For ScAlN2 (P4/mmm), the pressure is sought at which the volume per atom equals 10.216 Å³, within 0.020 Å³. Calculations with PET-OMat-S, carried out in UPET 0.3.1, provide the answer. Only the settings 0, 3, 6 and 9 GPa are accessible to calculation.

A first calculation at 9 GPa yields 9.817 Å³.

At this stage the result is too low. It is known that pressure lowers the volume per atom, and the search therefore moves to 3 GPa, where the value is 10.066 Å³.

A straight line through the last two runs reaches the target at about −0.6 GPa. The nearest available setting is 0 GPa, which gives 10.207 Å³.

It agrees with the target of 10.216 Å³ within the tolerance, which concludes the search.

The table below records each run in the sequence in which it was performed.

| pressure (GPa) | volume per atom (Å³) |
|---|---|
| 9 | 9.817 |
| 3 | 10.066 |
| 0 | 10.207 |